# Determination of the biaxial strain in the (0001) plane at which La2Te2S (R-3m) attains a given in-plane stress

At what biaxial strain in the (0001) plane does the in-plane stress of La2Te2S (R-3m) come to 0.765 GPa? A result within 0.200 GPa is accepted, and each run is made with HSE06+D3 in VASP. It is assumed that runs are possible at -3, -1.5, +1.5 and +3 % and at no other settings.

A first run is made at -3 %, and a value of -2.282 GPa is obtained.
It is known that more stretching needs more tensile stress. With the current value too low, the setting is therefore moved to -1.5 %, and -1.019 GPa is obtained.
A straight line through the last two runs reaches the target at about +0.6 %. The nearest available setting is +1.5 %, which gives 0.842 GPa.
This is within the tolerance, and the search is ended.